We search for the strain along [0001] under uniaxial stress that gives HfN (NiAs type) a mean nearest-neighbour distance of 2.2590 Å within 0.0006 Å. The mean nearest-neighbour distance is calculated with r2SCAN in VASP 6.6.1. Only the settings -2.25, -1.5, -0.75 and 0 % are available for calculation.

At −1.5 %, the first run yields 2.2509 Å.

The last result was too low. The relevant physical fact is that stretching a crystal usually moves its atoms apart. Accordingly, −0.75 % was chosen next. This run gave 2.2551 Å.

Drawing a straight line through the last two runs gives about −0.05 %. At 0 %, the nearest available setting, the result is 2.2592 Å.

This is within the tolerance. The search is complete.